At which pressure does the density of Rh (hcp) come to 12.17 g/cm³, within 0.02 g/cm³? This was determined from PET-OMat-S calculations in UPET 0.3.1. Calculations can be carried out at 0, 1.5, 3, 4.5 and 6 GPa only.

At 0 GPa, a value of 12.09 g/cm³ is obtained. The value so far is too low. Since pressure raises the density, the next run uses 3 GPa, which gives 12.26 g/cm³. A linear estimate from the last two runs puts the target at about 1.4 GPa. The closest setting available, 1.5 GPa, was used and gives 12.17 g/cm³. With this, the tolerance is satisfied and the search was stopped.